The question is which of 13 elemental crystals has a shear modulus of 145.73 GPa, within 4.00 GPa. I calculated the shear modulus with LDA in CP2K, one candidate at a time. These are the volume per atom values from earlier calculations, one per candidate:

```
candidate	structure	volume per atom (Å³)
Se	P3_121	23.1
Se	P3_221	23.1
Sn	P6_3/mmc	32.9
K	bcc	67.1
Mn	fcc	10.1
Cu	fcc	11.1
Sn	diamond	33.0
Ag	hcp	16.4
Te	P3_121	32.1
Si	I4/mmm	20.7
Co	hcp	10.1
As	Pm-3m	19.1
Si	Pm-3m	15.6
```

Looking at earlier results for elemental crystals, those with a larger volume per atom tend to have a lower shear modulus. I used that to pick candidates. First up: K, with a shear modulus of 1.39 GPa. Too low. Moving to a smaller volume per atom, the next candidate is Si (Pm-3m) (15.6 Å³), which gives 30.26 GPa. That's below the target. Next is Mn, whose volume per atom is smaller at 10.1 Å³, and it gives 146.38 GPa. This crystal fits 145.73 GPa, which means the search is over after three runs.